For WC (WC type), the mean nearest-neighbour distance is to reach 2.179 Å, within 0.002 Å. The biaxial strain in the (0001) plane needed for this is found with PBEsol calculations in VASP. Runs are available only at -4.5, -3, -1.5 and 0 %.

The search starts at 0 %. This gives 2.193 Å. The result so far is too high. Since stretching a crystal usually moves its atoms apart, the next setting is -3 %. It gives 2.166 Å. A linear estimate from the last two runs puts the target near -1.6 %. The closest available setting is -1.5 %, which gives 2.179 Å. That is within the tolerance, so no further run is needed.